### Searching crystals of two elements for a given volume per atom

This section looks for one among 15 crystals of two elements with a volume per atom of 14.808 Å³, within 0.300 Å³. Candidates are calculated one at a time with PBEsol in VASP 6.6.1.

The table below lists the mean atomic mass of each candidate. These values are already known.

| candidate | structure | mean atomic mass (u) |
|---|---|---|
| Au3Sn | I4/mmm | 177.4 |
| SiO2 | P6_222 | 20.0 |
| CePt | Cmcm | 167.6 |
| NbIr3 | Cu3Au type | 167.4 |
| Hf2Ag | Cmmm | 155.0 |
| AlF3 | R-3c | 21.0 |
| BeSe | zinc blende | 44.0 |
| NiS | R3m | 45.4 |
| EuPd2 | cubic Laves | 121.6 |
| Si5C7 | Pm | 18.7 |
| AlNi3 | P-6m2 | 50.8 |
| Al3Pt | Cmmm | 69.0 |
| FeW | CsCl type | 119.8 |
| NiPt2 | fluorite | 149.6 |
| FeGe | P6/mmm | 64.2 |

For crystals of two elements, a higher mean atomic mass mostly goes with a larger volume per atom. The search uses this as a guide. The search starts with Hf2Ag. It gives 19.493 Å³. Since this is too high, Al3Pt is chosen next. Its mean atomic mass, 69.0 u, is lower. It gives 14.945 Å³. This is the crystal that was looked for. The search ends here.